Finding the biaxial strain in the (001) plane at which Al3Ga2As5 (I-4m2) reaches a chosen volume per atom

This part asks at which biaxial strain in the (001) plane the volume per atom of Al3Ga2As5 (I-4m2) comes to 24.00 Å³, with a tolerance of 0.04 Å³. To answer this, calculations were run with PBE in VASP 6.6.1. Calculations can only be carried out at the following settings: -1.6, -0.8, 0, +0.8 and +1.6 %.

Starting at 0 %, the calculated value is 23.63 Å³. At this stage the value is too low. Since stretching a crystal usually gives it more volume, the search moved to +0.8 %, and the calculation there gave 23.83 Å³. Drawing a straight line through the last two results puts the target at about +1.48 %. The closest available setting is +1.6 %, and there the value is 24.03 Å³. The result is within the tolerance, so the search is complete after three runs.